The aim is to find the biaxial strain in the (001) plane at which the maximum zone-centre phonon frequency without LO shift of Si2Ge3Sn (I-4m2) reaches 373.73 cm⁻¹, within 1.00 cm⁻¹. This is determined by calculations with PBEsol in GPAW. Calculations are available only at the following settings: 0, +1, +2 and +3 %.

At +1 %, the first run yields 380.03 cm⁻¹. This is above the target, and a single run does not show which way to go, so a second run is made at +2 %. It gives 373.03 cm⁻¹. This meets the target within the tolerance. In total, two runs were needed.